At what pressure does the lattice parameter c of Ga2CdAs2 (Cmmm) reach 2.70 Å, to within 0.01 Å? We answer this with calculations using PBE+D3(BJ) in CP2K. Runs are available only at 0, 2, 4 and 6 GPa, and no intermediate settings may be used.

Starting at 0 GPa, we find 2.75 Å.

At this stage the value is too high. It is known that pressure usually shortens the lattice parameters, and so the setting 4 GPa should bring the value closer to the target. The run gives 2.70 Å.

The result lies within the tolerance, and the search for 2.70 Å is complete after two runs.